### Films that contain nitrogen screened by ionisation energy

Aim: to find which of 11 films that contain nitrogen has an ionisation energy of 5.3 eV, within 0.1 eV. The ionisation energy is calculated with PBEsol in VASP 6.6.1, one candidate at a time. The band gap of each candidate is known from earlier calculations and is listed below.

```
candidate         crystal structure    film  band gap (eV)
LiZnN(110)             half-Heusler   6.9 Å          0.527
ZnSiN2(11-20)                  P3m1   4.6 Å          1.143
AlGaIn2N4(11-20)                R3m   6.7 Å          0.906
YAlInN3(11-20)                 P3m1   8.1 Å          0.832
AlGa2P2N(100)                  Imm2   7.2 Å          0.434
Ga2AsN(010)                      Cm  10.7 Å          1.304
Y2ScInN4(11-20)                R-3m   6.7 Å          1.012
Sc2InN3(10-10)                P-3m1   8.4 Å          0.263
Si2N2O(010)                  Cmc2_1   5.5 Å          2.619
YScInN3(110)                   I4mm   4.7 Å          0.595
AlN(110)                  rock salt   5.7 Å          0.802
```

Within films that contain nitrogen, the band gap and the ionisation energy have so far tended to rise together, those with a larger band gap mostly having a higher ionisation energy. This informs the selection. The first candidate is Y2ScInN4(11-20), and its ionisation energy comes out at 3.6 eV. Below target. Next: Si2N2O(010), larger band gap (2.619 eV). Result: 6.4 eV. The result exceeds the target. The next candidate therefore has a smaller band gap: Ga2AsN(010) (1.304 eV), which gives 5.3 eV. That identifies the crystal in question, and the search stops here.